This section follows a search for the share of Ga replaced by In at which the band gap of GaAs (zinc blende) equals 0.40 eV within 0.05 eV, using HSE06 in VASP. Before these calculations, the structures were relaxed with a different method, PBEsol. We cannot choose the setting freely, because runs are possible only at 0, 25, 50, 75 and 100 %.

We start at 50 % and obtain 0.69 eV. This value lies above the target. One run alone does not tell us in which direction to go, so we try 25 % next and obtain 0.98 eV.

Drawing a straight line through the last two results, we expect the target near 75 %. We run the closest available setting, 75 %, and obtain 0.57 eV. From a straight line through the two latest points, the target should lie near 96 %. The closest setting available, 100 %, yields 0.43 eV. This is within the tolerance of the target, so the search ends here.

The runs described above are listed in the next table in the order in which they were made.

```
share replaced (%)  band gap (eV)
50                           0.69
25                           0.98
75                           0.57
100                          0.43
```